**Finding the strain along [0001] under uniaxial stress that gives Ge3N4 (P6_3/m) the wanted volume per atom**

We want to find the strain along [0001] under uniaxial stress at which Ge3N4 (P6_3/m) has a volume per atom of 12.681 Å³, give or take 0.009 Å³. To find it, we run MACE-MPA-0 in MACE. The set of possible runs is limited to -1.6, -0.8, 0, +0.8 and +1.6 %.

So first we try 0 %. That gives 12.665 Å³.

The value so far is too low. We know that stretching a crystal usually gives it more volume, so the next setting should lie on the side that corrects this. That points to +0.8 %, which gives 12.708 Å³. The search stops with no setting found. The two neighbours 0 % and +0.8 % bracket the target, 12.681 Å³, but both results are outside the tolerance. We report 0 % as the closest, at 12.665 Å³, and note that a straight line between the two results reaches the target at about +0.30 %.